### Volume per atom of ScAl2GaN4 (P-42m) as a function of biaxial strain in the (001) plane

We look for the biaxial strain in the (001) plane at which ScAl2GaN4 (P-42m) has a volume per atom of 11.708 Å³. A deviation of up to 0.010 Å³ is accepted. Each run is a PBEsol calculation with VASP. Runs are only possible at 0, +1.2, +2.4 and +3.6 %.

At +3.6 %, the first calculation gives 11.842 Å³. The search stands at a value that is too high. It is known that stretching a crystal usually gives it more volume. Following that, the next setting is +2.4 %. It gives 11.784 Å³. From a linear estimate, the target lies at about +0.8 %. We pick +1.2 %, the nearest available setting, and get 11.705 Å³. This matches 11.708 Å³ within the tolerance. No further runs are needed.